**Determination of the biaxial strain in the (100) plane that gave Mn2Cu2GeSb (Pmm2) the wanted density**

At which biaxial strain in the (100) plane does the density of Mn2Cu2GeSb (Pmm2) come to 7.980 g/cm³, within 0.010 g/cm³? PBEsol calculations in VASP 6.6.1 were used to find out. The calculations could be set up at -1, 0, +1 and +2 % and at no other settings.

The starting point was 0 %. The result was 8.142 g/cm³. Because stretching a crystal usually lowers its density, and because the value so far was too high, the search continued with +1 %. This run gave 8.057 g/cm³.

A straight line through the last two runs reached the target at about +1.9 %. The nearest available setting was +2 %, which gave 7.982 g/cm³. This satisfied the target value, 7.980 g/cm³, within the tolerance. The search was stopped after three runs.